Our aim is an in-plane stress of 6.48 GPa for MgZnO2 (R-3m), within 0.70 GPa, by choosing the biaxial strain in the (0001) plane. We find the right setting through PET-OMat-S calculations done with UPET. For this question, results are available only for -2, -1, +1 and +2 %.

A first run at -2 % gives a value of -7.20 GPa. The result is too low. Physics helps with the next choice here: more stretching needs more tensile stress. Following this, we move to -1 %, which gives -3.47 GPa.

Fitting a straight line to the last two points, we expect the target at roughly +1.7 %. The closest available choice, +2 %, yields 6.25 GPa. This is within the tolerance, so the search ends here.